Here we search for the share of Te replaced by Se that brings the lattice parameter a of ZnBeTe2 (R3m) to 4.16 Å, to within 0.02 Å. Each trial is a calculation with MACE-MPA-0 in MACE 0.3.16. Only 0, 33.3, 50, 83.3 and 100 % are available as settings for the runs, and any answer must be chosen from among them.

We begin with a first run at 0 %, which gives 4.21 Å. Since the first run sat at the edge of the available settings and its value was too high, all remaining candidates lie on one side. Of these, 50 % comes next, and it gives 4.04 Å. The target is bracketed by the runs at 0 % and 50 %. A run at 33.3 %, between them, gives 4.09 Å. The target 4.16 Å lies between the results for 0 % and 33.3 %, which are neighbouring settings, yet neither result falls within the tolerance. The closer of the two is 0 %, with 4.21 Å. A straight line between the two results would reach the target at about 14 %.